Among 16 crystals of space group Cm that contain phosphorus, we look for one with a band gap of 1.02 eV, within 0.07 eV. The band gap is calculated for one candidate at a time with SCAN in VASP 6.6.1. These calculations start from structures that had already been relaxed, using PBEsol rather than the method applied here. Each candidate comes with a known mean atomic mass, as listed here.

```
candidate      mean atomic mass (u)
Ta2NbPO10                        46
Al2GaIn2P5                       51
Al5Sb3AsP                        61
WMoAs2P2                         82
Al4AsP3                          34
ReMoAs2P2                        82
GaInAsP                          73
AlGaIn4As5P                      80
SiGeP2                           41
Ga2In4As5P                       84
In6PN5                           66
WMo4As4P                         90
Al5In2Sb5P2                      74
Al2In4Sb2AsP3                    77
In4B2Sb2AsP3                     74
AlIn3As2P2                       73
```

Earlier results for crystals of space group Cm that contain phosphorus show that those with a higher mean atomic mass mostly have a smaller band gap. This trend guides the choice among the candidates. The calculation for Ta2NbPO10, the first candidate, gives 2.56 eV. To bring the value down toward the target, we take AlGaIn4As5P, with a higher mean atomic mass of 80 u. Its result is 0.45 eV. This is too low, so the next candidate should have a lower mean atomic mass: In6PN5, with 66 u. It gives 0.00 eV. The rule of thumb does not hold for In6PN5, whose result moved away from the target. Other things besides the mean atomic mass matter, so the search continues. To bring the value up toward the target, we take Al2GaIn2P5, with a lower mean atomic mass of 51 u. Its result is 1.85 eV. A linear estimate from the two latest results suggests a mean atomic mass of roughly 58 u. Among those not yet tried, Al5Sb3AsP is nearest, with 61 u. Its result is 1.02 eV. The value now falls within the accepted range around the target, so this is the crystal the search was after.